At which shear strain between [010] and [100] does the mean nearest-neighbour distance of PtIrSi2 (Pmc2_1) reach 2.388 Å, within 0.001 Å? I ran PET-MAD-S 1.6 calculations in UPET to find out. Calculations were possible at 0, +1.8, +3.6 and +5.4 %, and at no other settings.

Starting point 0 %, result 2.405 Å. The value from the first run is too high, and that run used the end setting of the range. So the only settings worth trying are on the opposite side. With +3.6 % the result is 2.394 Å. A linear estimate gives about +5.6 %. The closest available setting is +5.4 %, with 2.388 Å. That is within the tolerance, so the search stops here.